Calculations with PBEsol, performed in the unnamed code, are used to determine the biaxial strain in the plane normal to [001] at which the pressure of AlAs (zinc blende) equals 0.49 GPa to within 0.20 GPa. Within this study, a crystal can be evaluated at -0.51, +0.38, +1.21, +3.74 and +4.88 % only.

The first run, at +4.88 %, gives -2.98 GPa. So far the value is too low. It is known that stretching a crystal lowers the pressure in it. The search therefore moves to +3.74 %, and the result is -2.37 GPa. A linear estimate from the two latest runs gives approximately -1.60 %. The nearest available setting is -0.51 %, where the result is 0.37 GPa. The result lies within the tolerance, so the search is concluded.